## Locating a target mean nearest-neighbour distance for AlGaAu (half-Heusler) by varying the biaxial strain in the (001) plane

To find the biaxial strain in the (001) plane that brings the mean nearest-neighbour distance of AlGaAu (half-Heusler) to 2.6265 Å within 0.0020 Å, a series of PBEsol calculations was run in Quantum ESPRESSO. Calculations are, however, available only at 0, +1.5, +3 and +4.5 %, so the answer must be drawn from these settings alone.

We begin at 0 %, which gives 2.6075 Å. +1.5 % is the setting taken next. The reasoning is straightforward: the value is at present too low, and stretching a crystal usually moves its atoms apart. At +1.5 % the calculation gives 2.6157 Å. On a linear estimate, the target should be met at approximately +3.5 %. The closest setting on offer is +3 %, and there the result is 2.6268 Å. With the target met to within the tolerance, nothing further is required.